### Screening crystals that contain bismuth for a target formation energy

Goal: among 11 crystals that contain bismuth, find one with a formation energy of -1.4388 eV/atom within 0.0500 eV/atom. The formation energy is computed with PBEsol+D3 in SIESTA for one candidate after another. From earlier calculations I already have the mean nearest-neighbour distance of every candidate. They are listed here.

| candidate | structure | mean nearest-neighbour distance (Å) |
|---|---|---|
| AgBiPCl | R3m | 2.7139 |
| Al2BiAs | P3m1 | 2.5402 |
| AlGa3Bi2P2 | Amm2 | 2.4901 |
| BiSbSe3 | R3m | 2.8726 |
| BiSbTe3 | R3m | 3.0669 |
| AlIn4BiP4 | Cm | 2.5152 |
| Bi2Te2Se | R-3m | 3.0567 |
| KBiO3 | R-3c | 2.2418 |
| KBiO3 | R-3 | 2.2434 |
| KLiBi2O6 | R32 | 2.1616 |
| K2BiSbO6 | R3 | 2.1687 |

Earlier results for crystals that contain bismuth show that those with a larger mean nearest-neighbour distance mostly have a higher formation energy. I used this to guide the choice.

For BiSbSe3, the first candidate, I get -0.3497 eV/atom. The value lies above the target, which points to a smaller mean nearest-neighbour distance. The next candidate is K2BiSbO6, with 2.1687 Å, and it yields -1.4422 eV/atom. That matches the target of -1.4388 eV/atom, and the search ends after two runs.